Finding the biaxial strain in the (0001) plane that gave TaW2N3 (P-6m2) a set volume per atom

The question was at which biaxial strain in the (0001) plane the volume per atom of TaW2N3 (P-6m2) came to 10.145 Å³, within 0.030 Å³. This was answered by LDA calculations in VASP. We could run the calculations at -2, -1, 0, +1 and +2 %, and at no other settings.

Started at -2 %. Result: 9.872 Å³.

So far the result was too low. It is known that stretching a crystal usually gives it more volume. On that basis 0 % was chosen next. It gave 10.144 Å³.

The search ended here, since the result was inside the tolerance. Total: two runs.